### Finding the biaxial strain in the (100) plane that gives Ti4Si3Ge (P2/m) a chosen volume per atom

For Ti4Si3Ge (P2/m), we search for the biaxial strain in the (100) plane that brings the volume per atom to 14.870 Å³, accepting any result within 0.020 Å³. All runs use r2SCAN in GPAW 26.7.0. Runs are available at -1, 0, +1 and +2 % and at no other settings.

At +2 %, the starting point, the calculation yields 15.091 Å³. The value obtained so far is too high. Since stretching a crystal usually gives it more volume, the next run uses +1 %, which gives 14.996 Å³.

From the last two results, a linear estimate places the target at roughly -0.3 %. The run at 0 %, the nearest available setting, yields 14.861 Å³. That is within the tolerance, and the search stops here, after three runs in total.